Finding a target minimum direct gap among crystals of space group R3c

The task is to find, among 11 crystals of space group R3c, one with a minimum direct gap of 1.491 eV, within 0.200 eV. Candidates are calculated one by one with HSE06@PBE in GPAW 26.7.0. A relaxation with PBEsol preceded these calculations.

Known beforehand: the mean atomic mass of every candidate.

```
candidate  mean atomic mass (u)
LiNbS3                     39.2
Na3SbS3                    41.0
ZnGeO3                     37.2
ZnSnO3                     46.4
LiBiO3                     52.8
ZnSiO3                     28.3
AlGaO3                     28.9
NaNbO3                     32.8
Ag3PO3                     57.5
GaInS3                     56.1
LiNbO3                     29.6
```

In crystals of space group R3c, the minimum direct gap is mostly smaller where the mean atomic mass is higher. Earlier results show this, and we use it to choose.

1. First candidate: LiBiO3, giving 1.954 eV.
2. The result is above the target. So the next pick is GaInS3, with a higher mean atomic mass of 56.1 u. It gives 1.465 eV.

GaInS3 gives 1.465 eV. This meets the target of 1.491 eV. The search took two runs.